Calculations with LDA, performed in VASP, are used to determine the pressure at which Mg3H4Se5 (P-3m1) attains a band gap of 1.955 eV, to within 0.020 eV. The set of settings at which calculations were possible is limited to 0, 2, 4 and 6 GPa.

The first calculation, at 0 GPa, gives 2.303 eV. A value that is too high at an extreme setting leaves only one direction open. Accordingly, 4 GPa was examined next, and it gave 2.048 eV. A straight line through the last two results reaches the target at about 5.5 GPa. The nearest available setting is 6 GPa, which gives 1.950 eV. This value meets the target of 1.955 eV within the tolerance, so no further runs are required.